The aim is to find the biaxial strain in the (100) plane at which Cu2As2O7 (C2) attains an in-plane stress of 1.3 GPa (tolerance 0.2 GPa). Calculations with PBE in the unnamed code are used to answer this. The admissible settings are limited to -2, -1, +1 and +2 %.

At -1 %, the initial calculation yields -1.3 GPa. At this stage the result is too low. It is known that more stretching needs more tensile stress. The search therefore moves to +1 %, where the value is 1.2 GPa. With 1.2 GPa at +1 %, the requirement is satisfied. In all, two runs were made.